Tuning the lattice parameter a of VWO5 (I4mm) by pressure

At which pressure does the lattice parameter a of VWO5 (I4mm) reach 5.1094 Å, within 0.0010 Å? Calculations with PBE in SIESTA answer the question. Calculations are available only at 0, 2.5, 5 and 7.5 GPa.

Starting at 2.5 GPa, the result is 5.1264 Å.

So far the value is too high. It is known that pressure usually shortens the lattice parameters, and this points to 5 GPa as the next setting. The calculation there gives 5.1168 Å.

A straight line through the last two runs reaches the target at about 6.9 GPa. The nearest available setting is 7.5 GPa, which gives 5.1098 Å.

The result is within the tolerance, and with that the search is complete after three runs.